At which share of Co replaced by Pd does the formation energy of TiV3Co4Si4 (Pm) reach -0.5896 eV/atom, within 0.0020 eV/atom? Calculations with SevenNet-l3i5 in SevenNet can answer this. Runs were possible at a fixed set of settings only. These were 0, 25, 50, 75 and 100 %.

The first run is at 25 %. It gives -0.6441 eV/atom.

That is too low. One run does not show which way to go, so we try 50 %. It gives -0.6174 eV/atom.

Fitting a straight line to the last two runs gives about 76 %. So the next run is at 75 %. It gives -0.5957 eV/atom.

This is closer, but not there yet. We push on to 100 % and get -0.5906 eV/atom.

The target is reached, and the search ends after four runs.